Among 14 films that contain gallium, we look for a surface energy of 0.578 J/m² within 0.030 J/m². Candidates are run one after another, with LDA in the unnamed plane-wave code.

The table lists the mean nearest-neighbour distance of each candidate from earlier calculations.

| candidate | crystal structure | film | mean nearest-neighbour distance (Å) |
|---|---|---|---|
| InGaZnO4(11-20) | R3m | 6.6 Å | 1.9123 |
| Ga2BiAs(11-20) | R3m | 4.2 Å | 2.4593 |
| GaSb(11-20) | wurtzite | 12.8 Å | 2.6007 |
| GaAlP2(11-20) | P3m1 | 3.8 Å | 2.2704 |
| AlGaBiAs(11-20) | R3m | 6.3 Å | 2.5101 |
| Ga2In3As2P3(010) | Imm2 | 8.1 Å | 2.4306 |
| Al3GaIn2As6(100) | C2/m | 13.6 Å | 2.5719 |
| GaIn3Te4(100) | I-42m | 4.1 Å | 2.8405 |
| GaInSbAs(11-20) | R3m | 4.3 Å | 2.4947 |
| Ga2O3(001) | C2/m | 11.2 Å | 1.8289 |
| Ga5AsP2N2(11-20) | R3m | 5.4 Å | 2.0712 |
| Al7Ga(11-20) | R-3m | 5.5 Å | 2.7512 |
| Ga3AsP2(11-20) | P3m1 | 3.9 Å | 2.2872 |
| Ga2AsP(11-20) | R3m | 3.9 Å | 2.2997 |

Earlier results for films that contain gallium show that a larger mean nearest-neighbour distance mostly goes with a lower surface energy. This guides the choice. First candidate: Ga2In3As2P3(010), with 0.762 J/m². Too high. Next is GaSb(11-20), whose mean nearest-neighbour distance is larger, at 2.6007 Å. The result is 0.573 J/m². That is the crystal we were after. The search ends.